On the strain along [0001] under uniaxial stress required for a given mean nearest-neighbour distance of Al2PN (R3m)

For Al2PN (R3m), the strain along [0001] under uniaxial stress is sought at which the mean nearest-neighbour distance comes to 2.033 Å, within 0.001 Å. Each run is a calculation with PBE in GPAW. The set of settings at which calculations were possible is limited to -2.25, -1.5, -0.75 and 0 %.

The first calculation, at 0 %, gives 2.044 Å.

The search has so far produced a value that is too high. As stretching a crystal usually moves its atoms apart, the next run is made at -1.5 %, which returns 2.036 Å.

A straight line through the last two results reaches the target at about -2.06 %. The nearest available setting is -2.25 %, which gives 2.033 Å.

With this result inside the tolerance, the search is complete after three runs.